Tuning the volume per atom of Mo4Te3Se4S (P3m1) by biaxial strain in the (0001) plane

At which biaxial strain in the (0001) plane does the volume per atom of Mo4Te3Se4S (P3m1) come to 21.79 Å³, within 0.07 Å³? The question is addressed by calculations with PBE+D3(BJ), carried out in the unnamed code. Because the runs were restricted to 0, +1, +2 and +3 %, intermediate settings are not considered here.

The first run, at 0 %, gives 20.97 Å³. Given that stretching a crystal usually gives it more volume, and that the present value is too low, the setting +1 % follows. Its result is 21.30 Å³.

The last step moved in the right direction but not far enough. A run further on, at +3 %, gives 21.97 Å³. From a straight line through the latest two points, the target is expected at about +2.5 %. The next run therefore uses +2 %, the closest available setting, and yields 21.62 Å³. The target 21.79 Å³ falls between the results for +2 % and +3 %, which are adjacent settings. Both miss the tolerance. Closest: +2 %, at 21.62 Å³. A straight line between the two results crosses the target near +2.5 %.